### Search over strain along [1-100] under uniaxial stress for a target band gap of SnS2 (CdI2 type)

At which strain along [1-100] under uniaxial stress does SnS2 (CdI2 type) reach a band gap of 1.511 eV, within 0.008 eV? This is determined by calculations with r2SCAN in VASP. All structures had been relaxed beforehand using PBE+D3(BJ). The permitted settings are -3.6, -2.4, -1.2 and 0 %. No other values can be requested.

Run 1: 0 %, result 1.542 eV.

After the first run, at a boundary setting, the value exceeded the target. The search continues on the one remaining side with -2.4 %, which yields 1.457 eV.

Fitting a straight line to the last two results puts the target near -0.9 %. The run at -1.2 %, the closest available setting, gives 1.510 eV.

The result matches 1.511 eV within the tolerance. The search ends after three runs.